The task was to find, by calculation with WC in SIESTA, the biaxial strain in its plane at which ReWSe3S (single layer) has a density of states near the Fermi level of 0.553 states/eV per atom within 0.009 states/eV per atom. I should say that runs are possible at -1.5, 0, +1.5 and +3 % and at nothing in between.

The first setting tried was 0 %, and it gave 0.412 states/eV per atom.

This is below the target, but a single run doesn't show which way to move. A second run at +3 % gave 0.556 states/eV per atom. That meets the target within the tolerance, so there was no need to go further. In all, the search used two runs.